Among 11 crystals of space group Pm, I search for a Young's modulus of 486.8 GPa within 7.0 GPa, using PET-OMat-S in UPET for one candidate after another.

The mean nearest-neighbour distance of each candidate is known from earlier calculations and is listed below.

```
candidate	mean nearest-neighbour distance (Å)
LaYCo4Au4As4	2.54
Ti4NiPt3Si8	2.44
ZrTiNi2Si4	2.45
CrWMo6N8	2.14
AlGa2BP2N2	1.87
Mn3WAs2P2	2.37
Al5NiCuRu3	2.54
Mg3Zn2Cd3Te8	2.76
Nb3Ir3Si2GeSn	2.50
Co8Si7Ge	2.29
Ni3PdIr4Si5Ge3	2.40
```

Among crystals of space group Pm, those with a larger mean nearest-neighbour distance have mostly shown a lower Young's modulus in earlier results. I relied on this when selecting candidates.

My first calculation is for Al5NiCuRu3 and gives 242.7 GPa.

The last result falls short, so I turn to CrWMo6N8, whose mean nearest-neighbour distance of 2.14 Å is smaller. This gives 486.6 GPa.

This is the crystal I was looking for.